### Selecting crystals of space group P3m1 by mean nearest-neighbour distance

Among 11 crystals of space group P3m1, the one sought has a mean nearest-neighbour distance of 2.39 Å, allowing 0.04 Å. Its mean nearest-neighbour distance is obtained candidate by candidate with r2SCAN+rVV10 in VASP 6.6.1. Each candidate's mean atomic mass, known beforehand, is given in the following table.

| candidate | mean atomic mass (u) |
|---|---|
| GeBi2Sb2Te7 | 135.6 |
| Ga4TeSe2S | 74.6 |
| SbTeI | 125.4 |
| Ga2PN | 46.1 |
| MoSnSe4 | 88.4 |
| Mo2TeSe3 | 92.7 |
| Mo2TeS3 | 69.3 |
| GaInP2 | 61.6 |
| Al2GaSbP2 | 51.2 |
| AlB5P2N4 | 16.6 |
| SnAsBr | 91.2 |

For crystals of space group P3m1, earlier results show that the mean nearest-neighbour distance is mostly larger where the mean atomic mass is higher. This rule guides which candidate comes next. The first candidate is Ga2PN, with a mean nearest-neighbour distance of 2.08 Å. The value is below the target. A candidate with a higher mean atomic mass, Ga4TeSe2S at 74.6 u, gives 2.45 Å. The last two points, taken on a straight line, suggest a mean atomic mass of about 70.0 u. The best remaining match is Mo2TeS3, with 69.3 u, and its result is 2.46 Å. With Mo2TeS3, the result moves the wrong way, which shows that mean atomic mass alone does not decide the outcome. With the result too high, GaInP2 is chosen for its lower mean atomic mass of 61.6 u. It returns 2.41 Å. That value meets the target of 2.39 Å, so this crystal is the one looked for.